Tuning the mean nearest-neighbour distance of Si5PbN8 (R-3m) through the biaxial strain in the (0001) plane

Our aim is a mean nearest-neighbour distance of 1.900 Å for Si5PbN8 (R-3m), within 0.002 Å, by choosing the biaxial strain in the (0001) plane. We find the right setting through r2SCAN calculations done with the unnamed code. We are restricted here to a fixed set of settings, namely 0, +1.5, +3 and +4.5 %.

A first run at 0 % gives a value of 1.855 Å. The result is too low. Physics helps with the next choice here: stretching a crystal usually moves its atoms apart. Following this, we move to +3 %, which gives 1.885 Å. If we draw a straight line through the last two results, it meets the target near +4.5 %. We therefore run at +4.5 %, the closest available setting, and obtain 1.901 Å. This value is close enough to the target, so the search is finished.